**Which pressure gives Si6Ge5C (P3m1) the lattice parameter a we want?**

At which pressure does the lattice parameter a of Si6Ge5C (P3m1) reach 3.8137 Å, to within 0.0040 Å? Calculations with PBE in GPAW can answer that. The search is confined to 0, 2, 4 and 6 GPa, as these are the only settings at which runs can be made.

A first calculation is made at 0 GPa. It returns 3.8461 Å. The result so far is too high, and physics points the way: pressure usually shortens the lattice parameters. Moving accordingly to 4 GPa gives 3.7854 Å. A straight line through the last two runs reaches the target at about 2.1 GPa. The nearest available setting is 2 GPa, which gives 3.8143 Å. This lands close enough to the target of 3.8137 Å, and the search stops there.

Here are all of those runs side by side, in the order in which they were carried out.

| pressure (GPa) | a (Å) |
|---|---|
| 0 | 3.8461 |
| 4 | 3.7854 |
| 2 | 3.8143 |